This search determined the biaxial strain in the (0001) plane at which the density of Ni2Ge (P6_3/mmc) equalled 8.715 g/cm³ within 0.020 g/cm³, using PBE in Quantum ESPRESSO. Only the settings -2, -1, 0, +1 and +2 % were open to calculation.

At 0 %, the starting point, the result was 8.821 g/cm³. The value so far was too high. Since stretching a crystal usually lowers its density, the next run used +1 %, which gave 8.705 g/cm³. With this value inside the tolerance, the search was complete after two runs.